The task is to find the biaxial strain in the (001) plane at which the mean nearest-neighbour distance of NiPdGe2 (Pmn2_1) reaches 2.4415 Å, to within 0.0008 Å. Calculations with PBEsol in CP2K are used to answer it. Runs are limited to 0, +1.2, +2.4 and +3.6 %, and no intermediate settings are available.

A first calculation at 0 % yields 2.4295 Å. It is known that stretching a crystal usually moves its atoms apart. As the present value is too low, the next run uses +2.4 %, which returns 2.4411 Å. That is close enough to the target, and the search stops at this point.